At which strain along [100] under uniaxial stress does the minimum direct gap of AlB2PN2 (I-4m2) reach 1.23 eV, within 0.02 eV? Calculations with r2SCAN in VASP 6.6.1 answer this. The structures used here had been relaxed beforehand with PBEsol. Runs could be performed at -3.6, -2.4, -1.2 and 0 % and at no other settings.

The first run, at 0 %, gives 1.49 eV.

With the first run placed at the extreme end of the range and its result too high, the search could only move in one direction. -2.4 % was therefore tried next, giving 1.24 eV.

That result is within the tolerance, and no further runs were needed.